**Finding the biaxial strain in the (001) plane that gives AlGa3Sb4 (Cm) a target volume per atom**

The goal is the biaxial strain in the (001) plane that brings the volume per atom of AlGa3Sb4 (Cm) to 28.72 Å³, within 0.06 Å³. We calculate with PBEsol in GPAW. A run is possible at -1.2, 0, +1.2 and +2.4 %, and at no setting in between or beyond.

At -1.2 %, the first calculation yields 28.27 Å³. Because the value is too low and stretching a crystal usually gives it more volume, the search chooses +1.2 % next. That run returns 29.11 Å³.

From a linear estimate through the last two points, the target lies near +0.1 %. We take 0 %, the nearest setting, and get 28.69 Å³. With this result inside the tolerance, the search is complete.

This table collects the runs described so far and keeps their order of execution.

```
strain (%)  volume per atom (Å³)
-1.2                       28.27
1.2                        29.11
0                          28.69
```